**Screening crystals of space group I4/mmm by density**

Target: density of 4.9 g/cm³, tolerance 0.3 g/cm³, among 13 crystals of space group I4/mmm. Density is computed per candidate, using PW91 in VASP.

Mean atomic mass is already known for all candidates:

```
candidate  mean atomic mass (u)
Hf3Ti2N5                     70
TiTaMo10                     99
WMo2                        125
Li2CN2                       11
YC2                          38
MoGe2                        80
Zr3Ti2N5                     44
LaRu2Ge2                     97
Al6CoNi2                     38
TiAl8Co4                     38
CsMn2P2                      61
Ti2Nb3N5                     44
Fe                           56
```

Earlier results on crystals of space group I4/mmm show a trend: where mean atomic mass is higher, density is mostly higher. Candidates are chosen with this in mind.

Starting point LaRu2Ge2, result 8.4 g/cm³.

This is too high, so a crystal with a lower mean atomic mass comes next: CsMn2P2, whose mean atomic mass is 61 u. It gives 4.7 g/cm³.

That matches the target of 4.9 g/cm³, so this crystal is the answer. Search closed after two runs.